Which of the crystals of space group C2/m has the desired maximum zone-centre phonon frequency without LO shift?

We search among 11 crystals of space group C2/m for one whose maximum zone-centre phonon frequency without LO shift equals 373 cm⁻¹ to within 30 cm⁻¹. Each candidate is calculated in turn, using PBEsol in VASP 6.6.1. The volume per atom of every candidate is already known from earlier calculations, as the following table shows.

```
candidate,volume per atom (Å³)
Mg2ZnCdSe4,20.38
Al4GeO8,9.97
Mg2GeSnO6,10.04
ZrO2,14.72
Ti5VC6,9.68
Ca2Nb2O7,15.85
Mg5ZnS6,17.11
Sb4Te5Se,30.62
Ag2Pt3,15.54
W2MoSi6,13.35
YSc4InN6,11.96
```

Since earlier results for crystals of space group C2/m show that a larger volume per atom mostly goes with a lower maximum zone-centre phonon frequency without LO shift, the volume per atom of each candidate serves as a guide in choosing which one to try. Taking Al4GeO8 first, we obtain 879 cm⁻¹. Because the last value is too high, the next candidate should have a larger volume per atom. Mg5ZnS6, at 17.11 Å³, is chosen and yields 380 cm⁻¹. This crystal is therefore the one the search was looking for.